### Matching a set volume per atom for V2CdO6 (C2/m) by varying the biaxial strain in the (010) plane

The volume per atom of V2CdO6 (C2/m) is calculated at several values of biaxial strain in the (010) plane with AM05 in SIESTA, until it reaches 11.949 Å³ to within 0.020 Å³. Runs can be carried out at 0, +1, +2 and +3 %, and nowhere in between.

Starting at +3 %, the result is 12.279 Å³. At this stage the result is too high. It is known that stretching a crystal usually gives it more volume, so the search moved to +2 %, which gave 12.117 Å³. The last two runs, joined by a straight line, reach the target at approximately +1.0 %. The next run is therefore at +1 %, which gives 11.954 Å³. That is close enough to the target of 11.949 Å³, and the search stops after three runs.